At which strain along [0001] under uniaxial stress does the volume per atom of SiC (P3m1) reach 10.189 Å³, within 0.010 Å³? Calculations with PET-OMat-S in UPET 0.3.1 answer this. Only the settings -3.6, -2.4, -1.2 and 0 % are available for calculation.

At -1.2 %, the calculation returns 10.385 Å³. The value so far is too high. Since stretching a crystal usually gives it more volume, the next run moves to -2.4 %, which gives 10.286 Å³. Fitting a straight line to the last two runs, we expect the target at about -3.6 %. The run at -3.6 %, the nearest setting, returns 10.190 Å³. This one is within the tolerance, and the search finishes.